### Adjusting share of P replaced by As to reach a target density in CaBe2P2 (P-3m1)

At which share of P replaced by As does CaBe2P2 (P-3m1) have a density of 2.51 g/cm³, to within 0.07 g/cm³? Calculations with PBE in the unnamed code are used to answer this. We can run the calculations at 0, 25, 50, 75 and 100 %, and at no other settings.

The search begins at 75 %, which gives 3.56 g/cm³. Since the value is too high and a single run gives no direction, 25 % is tried next, with a result of 2.87 g/cm³. That step went the right way but not far enough, so the next run is at 0 %. It gives 2.49 g/cm³. With this result inside the tolerance, no further runs are needed. An interpolation between the runs gives about 1.3 % for exactly 2.51 g/cm³.

In the table that follows, each run described so far is listed in the order in which it was made.

```
share replaced (%)	density (g/cm³)
75	3.56
25	2.87
0	2.49
```